Which of 9 crystals with the rock-salt structure has a band gap of 0.949 eV? A deviation of up to 0.100 eV is accepted. The band gap is computed with HSE06 in the unnamed plane-wave code, for one crystal after another. The crystal structures were relaxed beforehand with r2SCAN. For all candidates, the mean atomic mass is known in advance. It is listed in the following table.

```
candidate,mean atomic mass (u)
GaSe,74.3
InN,64.4
InSb,118.3
ZnS,48.7
BAs,42.9
ZnTe,96.5
MgO,20.2
ZnO,40.7
MgSe,51.6
```

For crystals with the rock-salt structure, earlier results show a trend. Where the mean atomic mass is higher, the band gap is mostly smaller. The choice of candidates follows this trend.

The first candidate is MgO. Its band gap comes out as 6.543 eV. This result is too high. The next candidate therefore has a higher mean atomic mass. It is ZnTe, with a mean atomic mass of 96.5 u. Its result is 0.000 eV. A straight line through the last two results puts the target at a mean atomic mass of about 85.4 u. Among the remaining candidates, GaSe comes nearest, at 74.3 u. It gives 0.000 eV. This result is too low. The next candidate therefore has a lower mean atomic mass. It is InN, with a mean atomic mass of 64.4 u. Its result is 0.967 eV. The target of 0.949 eV is met by this crystal. The search stops after four runs.